# Search over thickness of a film with (110) faces for a chosen minimum direct gap of AlAs (zinc blende)

At which thickness of a film with (110) faces does the minimum direct gap of AlAs (zinc blende) reach 1.42 eV, within 0.04 eV? I answer this with PW91 calculations in GPAW 26.7.0. The workflow only runs at a fixed set of settings, so I can choose among 6.1, 10.1, 14.2 and 18.2 Å and no other values.

The first run, at 6.1 Å, gives 0.62 eV. Run one was made at the extreme setting and fell short of the target. With the remaining settings all on one side, 10.1 Å came next. Its result was 1.33 eV.

The change helped but not enough. Going on to 18.2 Å, I get 1.57 eV. The target lies between the results at 10.1 Å and 18.2 Å, so I run at 14.2 Å, which lies between them. It gives 1.44 eV. With that, the target is met and no further runs are needed.

For reference, here are all the runs from this workflow in the order in which they were carried out.

```
thickness (Å)  minimum direct gap (eV)
6.1                               0.62
10.1                              1.33
18.2                              1.57
14.2                              1.44
```